**Searching films with (001) faces that contain nitrogen for a target ionisation energy**

Which of 14 films with (001) faces that contain nitrogen has an ionisation energy of 3.3 eV, within 0.1 eV? The ionisation energy is calculated with PBEsol in VASP for one candidate at a time. Previous calculations provide the mean nearest-neighbour distance for all candidates.

```
candidate     crystal structure                     film  mean nearest-neighbour distance (Å)
SiGeN2O(001)               P2_1                    9.6 Å                                 1.70
Ta2SbN5(001)                  –  10 Å, Sb at the surface                                 1.97
ScInN2(001)            I4_1/amd                    4.5 Å                                 2.19
GaN(001)                      –   8 Å, Ga at the surface                                 2.09
GaAlN2(001)                   –   8 Å, Al at the surface                                 2.03
Y2ScN3(001)                   –  15 Å, Sc at the surface                                 2.27
Sc2AlN3(001)               Immm                    9.2 Å                                 2.05
NbNO(001)                P2_1/c                    7.6 Å                                 1.93
YWN3(001)                  C2/c                    5.8 Å                                 1.94
CsCNO(001)                 Pnma                   11.2 Å                                 1.66
YScInN3(001)                  –   10 Å, Y at the surface                                 2.21
LuN(001)              rock salt                    7.0 Å                                 2.28
ZrNF(001)                P2_1/c                   10.6 Å                                 2.07
HoN(001)              rock salt                    4.8 Å                                 2.24
```

Earlier results for films with (001) faces that contain nitrogen show that those with a larger mean nearest-neighbour distance mostly have a lower ionisation energy. This relation guides the choice among the candidates.

SiGeN2O(001) is taken first, with a result of 6.5 eV. This is too high, so a crystal with a larger mean nearest-neighbour distance comes next: ScInN2(001), with a mean nearest-neighbour distance of 2.19 Å. It gives 3.9 eV. The result is too high. The next candidate therefore has a larger mean nearest-neighbour distance: LuN(001), at 2.28 Å, which gives 3.3 eV. The result agrees with 3.3 eV within the tolerance, which identifies this crystal as the one sought.